This search goes through 9 crystals of space group Pmmn, one at a time, until one shows a formation energy of −0.383 eV/atom within 0.090 eV/atom. Method: PBE in SIESTA.

Each candidate is listed with its mean atomic mass, which is already known.

```json
[
  {"candidate": "Sc4AlGaN6", "mean atomic mass (u)": 30.05},
  {"candidate": "CoNiIr2Ru4", "mean atomic mass (u)": 113.29},
  {"candidate": "ZrTiSi2", "mean atomic mass (u)": 48.82},
  {"candidate": "Ag3Sn", "mean atomic mass (u)": 110.58},
  {"candidate": "Na2BrF", "mean atomic mass (u)": 36.22},
  {"candidate": "Li2BrF", "mean atomic mass (u)": 28.20},
  {"candidate": "HfTiN2", "mean atomic mass (u)": 63.59},
  {"candidate": "ZrTiGe2", "mean atomic mass (u)": 71.09},
  {"candidate": "BSbN2", "mean atomic mass (u)": 40.15}
]
```

Earlier results for crystals of space group Pmmn show that those with a higher mean atomic mass mostly have a higher formation energy. This guides the choice.

The first candidate is CoNiIr2Ru4. Its formation energy comes out as 0.080 eV/atom. The value lies above the target. A lower mean atomic mass is called for, and Ag3Sn, at 110.58 u, gives −0.020 eV/atom. Since the value is too high, ZrTiGe2 is tried next for its lower mean atomic mass of 71.09 u. It gives −0.535 eV/atom. Ending the search here. From the results so far and the guiding rule, the wanted crystal should have its mean atomic mass between 71.09 u and 110.58 u. No candidate left untried falls between these values. Closest so far: ZrTiGe2 at −0.535 eV/atom.